We look for the share of As replaced by P that brings the formation energy of Al2In3As5 (Imm2) to -0.3521 eV/atom, to within 0.0050 eV/atom, calculating with PBE in GPAW. The settings available for the runs were 0, 20, 60, 80 and 100 %, and no others.

At 60 %, the first calculation gives -0.3635 eV/atom. The result falls short of the target, and one run gives no direction, so the next run is at 20 %. It gives -0.3374 eV/atom. Neither 20 % nor 60 % brings the result within the tolerance, although the target of -0.3521 eV/atom lies between the two, and no setting sits between them. The best we can do is 60 %, which gives -0.3635 eV/atom. Drawing a straight line between the two results, the target would be reached at about 43 %.